## Ga4AsN3 (P3m1): choosing the strain along [1-100] under uniaxial stress to reach a target uniaxial stress

For Ga4AsN3 (P3m1), we search for the strain along [1-100] under uniaxial stress that brings the uniaxial stress to 4.2 GPa within 0.5 GPa. Each run is a PET-MAD-S 1.6 calculation in UPET. We can run the calculation at -3, -1.5, +1.5 and +3 %, and at no other setting.

Our starting point is +1.5 %, which gives 2.3 GPa.
The result so far is too low, and more stretching needs more tensile stress. On that basis the search continues with +3 %, which returns 4.5 GPa.
That is close enough to the target of 4.2 GPa, and the search stops after two runs.